To determine the pressure at which GeBiSbTe4 (I-4m2) attains a lattice parameter c of 11.9326 Å, within 0.0100 Å, a series of PBE calculations was carried out in the unnamed code. Calculations are available only at 0, 0.5, 1 and 2 GPa, so the search is confined to these settings.

The search begins at 0 GPa, where the value is 12.1548 Å. Because pressure usually shortens the lattice parameters, a result that is too high points to the side of the range where 1 GPa lies, and the run at that setting gave 12.0349 Å. From the last two runs, a linear estimate puts the target at roughly 1.85 GPa. The closest setting that can be used is 2 GPa, where the value is 11.9289 Å. This is close enough to the target of 11.9326 Å, and the search ended after three runs.